Screening crystals of space group P4/nmm for a target maximum zone-centre phonon frequency without LO shift

The aim of this search is to find which of 9 crystals of space group P4/nmm has a maximum zone-centre phonon frequency without LO shift of 260.18 cm⁻¹, within 2.00 cm⁻¹. The maximum zone-centre phonon frequency without LO shift is calculated for one candidate at a time with EAM in LAMMPS. The mean nearest-neighbour distance of each candidate is known from earlier calculations and is listed below.

```
candidate,mean nearest-neighbour distance (Å)
TiAg,2.9158
TiCu,2.6125
TiTaCu,2.7084
CoNiPt,2.4976
TiCuW,2.6681
CoAg,2.5871
Cu2Ag3,2.7093
NiPd,2.5518
CoCu,2.5071
```

Earlier results for crystals of space group P4/nmm show that those with a larger mean nearest-neighbour distance mostly have a lower maximum zone-centre phonon frequency without LO shift, and this guides the choice of candidates. The search started from TiAg, for which the calculated maximum zone-centre phonon frequency without LO shift is 257.88 cm⁻¹. The last result is too low, so a crystal with a smaller mean nearest-neighbour distance was taken next: TiTaCu, with a mean nearest-neighbour distance of 2.7084 Å. It gave 243.18 cm⁻¹. For TiTaCu, the rule of thumb did not hold: the result moved away from the target. Evidently more than the mean nearest-neighbour distance is involved, and the search proceeds. Since the value falls short of the target, the next candidate was chosen with a smaller mean nearest-neighbour distance. This is TiCu, at 2.6125 Å, and the result was 266.90 cm⁻¹. A straight line through the last two results places the target at a mean nearest-neighbour distance of about 2.6397 Å. Of the remaining candidates, TiCuW comes nearest, at 2.6681 Å, and it gave 260.43 cm⁻¹. As this agrees with the target of 260.18 cm⁻¹, the crystal in question is the one sought, found after four runs.